# Share of Al replaced by Ga as a handle on the volume per atom of Al3InO6 (R3)

For Al3InO6 (R3), we want the share of Al replaced by Ga that gives a volume per atom of 10.284 Å³ within 0.050 Å³. Calculations with PBEsol in Quantum ESPRESSO settle this. Keep in mind that runs can be done only at 0, 33.3, 66.7 and 100 %.

The first run, at 0 %, gives 9.468 Å³. Since the first run already used a setting at the edge of the range and gave too low a value, only one direction is left. The run with 33.3 % gives 9.807 Å³. A linear estimate from the last two runs puts the target near 80 %. We run at 66.7 %, the closest setting available, and get 10.126 Å³. We are closer, but not there yet. Going further, to 100 %, gives 10.395 Å³. There is no setting that works here. The target of 10.284 Å³ falls between the results for 66.7 % and 100 %, two neighbouring settings, and both miss it by more than the tolerance. 100 % is nearer, at 10.395 Å³. A straight-line estimate gives about 86 %.